Finding the biaxial strain in the (0001) plane at which Li2TaNbS6 (R3) reaches a target in-plane stress

The task is to find the biaxial strain in the (0001) plane at which Li2TaNbS6 (R3) has an in-plane stress of 1.368 GPa, to within 0.200 GPa. Calculations with PBE, performed in VASP, provide the answer. The setup permits calculations at -2, -1, +1 and +2 %, and no other values can be chosen.

The first run, at -1 %, gives -0.961 GPa. It is known that more stretching needs more tensile stress. With the present value too low, the search therefore continues with +1 %, and the result is 0.915 GPa. The direction is correct, yet the step was too small. We proceed to +2 % and obtain 1.793 GPa. The results for the neighbouring settings +1 % and +2 % enclose the target of 1.368 GPa, but both miss the tolerance. Of the two, +2 % is closer, at 1.793 GPa. A linear fit between them suggests that the target would be met at about +1.5 %.